Calculations with PBE in VASP were used to find which of 13 sodium vacancies has a defect formation energy of 3.4 eV, within 0.1 eV. We calculated one candidate at a time. Previous calculations give the outward shift of the neighbours of all candidates. They are summarised in the table that follows.

| candidate | crystal structure | defect | mean outward shift of neighbours (Å) |
|---|---|---|---|
| NaCuO | I4/mmm | Na vacancy, cell of 35 atoms | 0.16 |
| NaAlSi | Cmme | Na vacancy, −1% biaxial strain in the (110) plane, cell of 23 atoms | -0.05 |
| NaBr | R-3m | Na vacancy, +1.5% biaxial strain in the (111) plane, cell of 31 atoms | 0.10 |
| KNaCl2 | P4/mmm | Na vacancy, cell of 31 atoms | 0.31 |
| Na3ICl2 | P-3m1 | Na vacancy (next to 3 Cl and 3 I), cell of 23 atoms | 0.06 |
| Na3I2Cl | P-3m1 | Na vacancy (next to 3 Cl and 3 I), cell of 23 atoms | 0.08 |
| NaAg2 | cubic Laves | Na vacancy, cell of 23 atoms | -0.02 |
| NaTlO2 | R-3m | Na vacancy, cell of 27 atoms | 0.12 |
| Na2MgPb | P6_3/mmc | Na vacancy, cell of 31 atoms | -0.17 |
| Na3GdBr6 | R3 | Na vacancy (site 2 of 3), cell of 29 atoms | 0.07 |
| Na2PtO2 | Immm | Na vacancy, −1.2% biaxial strain in the (001) plane, cell of 34 atoms | 0.10 |
| Na2Re2AsP | P4mm | Na vacancy (next to 1 As, 4 Na, 4 P and 4 Re), +3% biaxial strain in the (001) plane, cell of 23 atoms | -0.04 |
| Na2MgSiO4 | Pc | Na vacancy (site 2 of 2), cell of 31 atoms | 0.13 |

Earlier results for sodium vacancies show that those with a larger outward shift of the neighbours mostly have a higher defect formation energy. This trend guides the choice of candidates.

The first calculation, for the Na vacancy in NaTlO2, gave 3.8 eV. The last result exceeded the target. We therefore moved to a smaller outward shift of the neighbours and calculated the Na vacancy in Na3I2Cl (0.08 Å), obtaining 3.4 eV. It is therefore the crystal that was looked for. The search required two runs.